# Screening crystals of three elements by minimum direct gap

Which of these 15 crystals of three elements has a minimum direct gap of 1.8 eV, within 0.1 eV? We find out by running LDA in GPAW on one candidate at a time. We take the crystal structures as relaxed beforehand with rev-vdW-DF2, and compute everything here on top of them.

For each candidate, the mean atomic mass is already known. Here it is:

| candidate | structure | mean atomic mass (u) |
|---|---|---|
| InB7N8 | Cmm2 | 19 |
| AlBN2 | Pmma | 16 |
| AlB3N4 | P-6m2 | 14 |
| MgGeO2 | C2/m | 32 |
| MgZnBr4 | P2/m | 68 |
| ZrGeO3 | I4/m | 42 |
| WMoO4 | P-6m2 | 57 |
| GaInSe2 | P-6m2 | 86 |
| SrSnS3 | R3m | 61 |
| ZnSnO2 | Imma | 54 |
| AlB2N3 | Amm2 | 15 |
| ScBN2 | P3m1 | 21 |
| Sn2SeS | P2_1/m | 87 |
| WMo2Se6 | P3m1 | 94 |
| ZnPb3O4 | Cm | 94 |

If we look at earlier results for crystals of three elements, a higher mean atomic mass mostly comes with a smaller minimum direct gap. We choose the next candidate with that in mind. Our first calculation, for WMoO4, gives a minimum direct gap of 1.2 eV. Too low. We move to a lower mean atomic mass and take ZrGeO3, whose mean atomic mass is 42 u. It gives 1.8 eV. This crystal meets 1.8 eV, and we need to look no further.